# Choosing among crystals that contain indium by minimum direct gap

We have 10 crystals that contain indium. We look for one with a minimum direct gap of 1.117 eV, within 0.040 eV. Each candidate is calculated separately with PBE+D3(BJ), using GPAW.

The mean atomic mass is known in advance for each crystal. Here are the values.

| candidate | structure | mean atomic mass (u) |
|---|---|---|
| GaIn3Se3S | Cm | 85.4 |
| Ga6In2Se5S3 | P3m1 | 71.2 |
| Ga3InTe2Se2 | P3m1 | 92.1 |
| InBi2SbS6 | Cm | 84.7 |
| In2S3 | P-3m1 | 65.2 |
| InAgH4O4 | P2/m | 29.1 |
| Ga3In3TeSe5 | Cm | 89.7 |
| ScInTeSe2 | R3m | 89.1 |
| KYTaInO6 | P4mm | 52.0 |
| In2Se3 | Imm2 | 93.3 |

Among crystals that contain indium, a higher mean atomic mass mostly goes with a smaller minimum direct gap. This is known from earlier results, and it guides our choice. First we calculate In2Se3. This gives 0.245 eV. The value is below the target. The next candidate should have a lower mean atomic mass. We take In2S3, whose mean atomic mass is 65.2 u. The result is 1.094 eV. This crystal is the one we were looking for.